Lattice parameter a of GaAs (zinc blende) as a function of share of As replaced by Sb

We look for the share of As replaced by Sb that brings the lattice parameter a of GaAs (zinc blende) to 6.062 Å. A deviation of 0.020 Å is allowed. The method is PET-OMat-S, in UPET. The choice of setting is limited to 0, 25, 50, 75 and 100 %.

Start at 75 %. The result is 6.103 Å.

The value is above the target. The direction is not yet known. A second run at 25 % gives 5.875 Å.

The target lies between the results at 25 % and 75 %. So the next run is at 50 %, between them. It gives 5.990 Å.

The search ends without a match. 6.062 Å falls between the results of the neighbouring settings 50 % and 75 %, but neither is within the tolerance. The closest is 75 %, at 6.103 Å. Interpolating in a straight line gives about 66 %.